Question: which of 15 crystals that contain cadmium has a minimum direct gap of 1.98 eV, within 0.07 eV? The minimum direct gap is calculated one candidate at a time with r2SCAN in the unnamed plane-wave code.

Each candidate's mean atomic mass is known in advance, as follows:

| candidate | structure | mean atomic mass (u) |
|---|---|---|
| CaCd3O4 | Pm-3m | 55.16 |
| CdS | rock salt | 72.23 |
| Zn2CdHg2Te5 | Imm2 | 128.23 |
| HfCdN2 | P3m1 | 79.73 |
| MgCdTe2 | Pmc2_1 | 97.98 |
| Cd2SiSnP4 | I-4 | 61.94 |
| Cd5HgTe4Se2 | P3m1 | 119.25 |
| MgCd2S3 | Cmc2_1 | 57.55 |
| MgCd5S6 | P3m1 | 64.89 |
| CdSe | zinc blende | 95.69 |
| MgCdHgSe3 | P3m1 | 95.70 |
| Zn3CdSeS3 | Cm | 60.46 |
| CdO2 | Pa-3 | 48.14 |
| ZnCdTe2 | Cm | 108.25 |
| Mg2Cd2Te3Se | C2 | 91.90 |

In earlier results for crystals that contain cadmium, mean atomic mass and minimum direct gap mostly move in opposite directions: a higher mean atomic mass goes with a smaller minimum direct gap. The next candidate is chosen on that basis.

Run 1, MgCdHgSe3: 0.66 eV.

Below target. Next is CaCd3O4, with a lower mean atomic mass of 55.16 u: 1.51 eV.

Too low. CdO2, whose mean atomic mass is 48.14 u, is lower in mean atomic mass and gives 1.95 eV.

This crystal meets the target within the tolerance. The search stops here.